We sought the biaxial strain in the (0001) plane at which the mean nearest-neighbour distance of Al2O3 (R-3c) reaches 1.8665 Å, within 0.0020 Å, using LDA calculations in CP2K 2026.2. Runs are available at -2, -1, 0, +1 and +2 % and at no other settings.

A calculation at 0 % gives a value of 1.8440 Å. Given that stretching a crystal usually moves its atoms apart, and that the value found so far is too low, the search continues at +2 %. The result there is 1.8672 Å. As this falls within the tolerance, the search stops, having taken two runs in total.